Task: search 11 crystals that contain indium for a mean nearest-neighbour distance of 2.1303 Å within 0.0400 Å, running PET-MAD-S 1.6 in UPET 0.3.1 for one candidate at a time. The table below lists the mean atomic mass of each candidate, known in advance.

```
candidate	mean atomic mass (u)
InAgPBr (I2_12_12_1)	83
In2B2AsP3 (Pmm2)	52
InPb2SbO6 (P4/mmm)	75
SrIn2 (P6/mmm)	106
Al3InSb2P2 (Fmm2)	63
YSc8Ga2InN12 (C2/m)	36
AlIn2B3As6 (Cm)	62
In3AuP4 (Pmmm)	83
InBr (CsCl type)	97
Al2GaInSbAs5 (Cm)	73
Sc2AlInN4 (Pmmm)	36
```

Guide: in earlier results for crystals that contain indium, the mean nearest-neighbour distance is mostly larger where the mean atomic mass is higher.

1. We start with InBr: 3.4446 Å.
2. This is too high, so a crystal with a lower mean atomic mass comes next: Sc2AlInN4, with a mean atomic mass of 36 u. It gives 2.1575 Å.

Its value matches 2.1303 Å within the tolerance, so this is the crystal looked for.